### Crystals that contain oxygen: selection by mean nearest-neighbour distance

Search across 8 crystals that contain oxygen. Target mean nearest-neighbour distance: 2.3721 Å ± 0.0200 Å. Each candidate is run with PBEsol in SIESTA 5.4.2.

The table lists the known mean atomic mass of each candidate.

\begin{tabular}{lr}
\hline
candidate & mean atomic mass (u) \\
\hline
Hf2SnPb3O9 (Cm) & 82.8 \\
Cd2Hg2SO3 (P4/mmm) & 88.3 \\
TiZnO3 (R-3) & 32.2 \\
La4BiSbO4 (P4/nmm) & 95.0 \\
WMoO6 (P-1) & 47.0 \\
Mg3ZnSn2O8 (R-3m) & 36.0 \\
YScTi2O6 (P-3m1) & 32.6 \\
SrLaTaZnO6 (F-43m) & 56.9 \\
\hline
\end{tabular}

Earlier results for crystals that contain oxygen show that a higher mean atomic mass mostly comes with a larger mean nearest-neighbour distance. This guides the choice of candidate.

Starting point WMoO6, result 1.7929 Å. Result too low. Next candidate Cd2Hg2SO3, mean atomic mass 88.3 u, higher than before. Result 2.3256 Å. Linear estimate: mean atomic mass near 91.9 u. La4BiSbO4, at 95.0 u, is nearest among those left and gives 2.6117 Å. Search closed without a match. From the results so far and the selection rule, the wanted crystal should have a mean atomic mass between 88.3 u and 95.0 u, but none of the untried candidates falls in that range. Closest result: 2.3256 Å for Cd2Hg2SO3.